For LaIrGe3 (I4mm), the maximum zone-centre phonon frequency without LO shift is to be brought to 259.21 cm⁻¹, within 1.00 cm⁻¹, by varying the pressure. Calculations with MACE-MPA-0 in MACE supply the values. Calculations are available only at 0, 2, 4 and 6 GPa.

At 6 GPa, the starting point, the result is 266.18 cm⁻¹. A value too high at the extreme setting leaves settings on one side only. Of these, 4 GPa comes next. Its result is 259.33 cm⁻¹. The search ends here, after two runs. The result is within the tolerance.